### Setting the effective hole mass of TiO2 (P4_2/mnm) by varying the biaxial strain in the (001) plane

For TiO2 (P4_2/mnm), we look for the biaxial strain in the (001) plane that brings the effective hole mass to 2.23 mₑ, within 0.06 mₑ. The runs are done with PBEsol in VASP 6.6.1. Runs can only be done at -3, -2, -1 and 0 %. Nothing in between is available.

A first run at 0 % gives a value of 2.89 mₑ. With the first run at an extreme setting giving too high a value, there was only one way to go, and −2 % was run next, giving 1.93 mₑ. From a linear estimate through the last two points, the target lies near −1.4 %. The closest available setting, −1 %, yields 2.26 mₑ. This meets the tolerance, which ends the search after three runs.